Target: band gap of GeSnO4 (I-4m2) equal to 0.854 eV (tolerance 0.010 eV). Varied: strain along [001] under uniaxial stress. Method: PBEsol, ABINIT 10.8.3. Before the property calculations, each structure was relaxed with PBE. Calculations are available only at -1.2, 0, +1.2 and +2.4 %.

The search starts at 0 %, which gives 0.930 eV.
The result is too high. A second point at −1.2 % is needed to establish the direction. It gives 1.001 eV.
A straight line through the last two runs reaches the target at about +1.3 %. The nearest available setting is +1.2 %, which gives 0.856 eV.
That lies within the tolerance, so no further runs are made.